Searching crystals that contain tungsten for a crystal with a given formation energy

Which of 12 crystals that contain tungsten has a formation energy of -0.64 eV/atom, within 0.06 eV/atom? We calculate the formation energy one candidate at a time with PBEsol in SIESTA.

For every candidate, the mean atomic mass is known in advance. The table lists it.

```
candidate         mean atomic mass (u)
WSi2 (I4/mmm)                       80
ReW3 (Immm)                        184
AlW6 (Fmmm)                        161
PtWSi (Pnma)                       136
TiW7 (Pm-3)                        167
MgWS4 (P2/c)                        56
ScWO4 (Cmmm)                        49
HfNb2WN4 (P-6m2)                    76
TaW2 (I4/mmm)                      183
VWCN (I-4m2)                        65
Ta3AgPtW3 (Pmmm)                   175
NbW2Mo3C6 (P3m1)                    68
```

The search relies on earlier results for crystals that contain tungsten, in which a higher mean atomic mass mostly comes with a higher formation energy.

1. Our first calculation, for NbW2Mo3C6, yields a formation energy of -0.25 eV/atom.
2. To bring the value down, we take ScWO4, a crystal with a lower mean atomic mass of 49 u. The result is -2.79 eV/atom.
3. The linear estimate through the last two points is a mean atomic mass of 65 u. The nearest candidate still open is VWCN, with 65 u. The result is -0.52 eV/atom.
4. A linear estimate from the last two results suggests a mean atomic mass of roughly 64 u. The closest remaining candidate is MgWS4, with 56 u, whose calculation yielded -0.74 eV/atom.

The search ends without a match. The results so far and the rule that guides the search place the wanted crystal at a mean atomic mass between 56 u and 65 u, but none of the untried candidates falls in that range. The closest result is that of MgWS4, at -0.74 eV/atom.